### Mg2ZnCdO4 (P4/mmm): the pressure required for a given lattice parameter a

For Mg2ZnCdO4 (P4/mmm), the pressure was sought at which the lattice parameter a equals 4.3522 Å, within 0.0050 Å. The answer was obtained from PET-MAD-S 1.6 calculations in UPET. Only 0, 3, 6 and 12 GPa are available as settings for these runs.

First, a run at 0 GPa was made, giving 4.4005 Å. So far the value is too high. The next setting, 3 GPa, was picked on the side indicated by the fact that pressure usually shortens the lattice parameters, and it gave 4.3738 Å. A linear estimate from the last two runs puts the target at about 5.4 GPa, so the nearest setting available, 6 GPa, was used next. It gave 4.3491 Å. The target of 4.3522 Å is met within the tolerance, so no further runs were needed.